Search over biaxial strain in the (001) plane for a set band gap of Al2InN3 (Cc)

The task is to find the biaxial strain in the (001) plane for which the band gap of Al2InN3 (Cc) equals 2.26 eV, allowing 0.01 eV. Runs are done with PBE in CP2K 2026.2. Structures were relaxed beforehand with PBEsol. Possible settings for the runs: -2.25, -1.5, -0.75 and 0 % only.

At 0 % the result is 2.10 eV.

A value below the target at the end of the range leaves only one direction open. The run with -0.75 % comes next and gives 2.18 eV.

Drawing a straight line through the last two points puts the target near -1.50 %. The closest setting on offer is -1.5 %. Result: 2.26 eV.

Inside the tolerance, so search finished. Total: three runs.